# Finding the share of In replaced by Ga that gives AlIn3O6 (R3) the lattice parameter a we want

This example shows how to search for the share of In replaced by Ga that brings the lattice parameter a of AlIn3O6 (R3) to 5.07 Å, within 0.02 Å. Each run is a PBEsol calculation in ABINIT. You cannot pick any setting you like, though. A run can be carried out at 0, 33.3, 66.7 and 100 % only.

At 100 %, the first run comes out at 4.94 Å.

As the first run was made at an end of the range and fell short, there is just one direction left to explore. Trying 66.7 % gives 5.07 Å. This is within the tolerance, so the search ends here.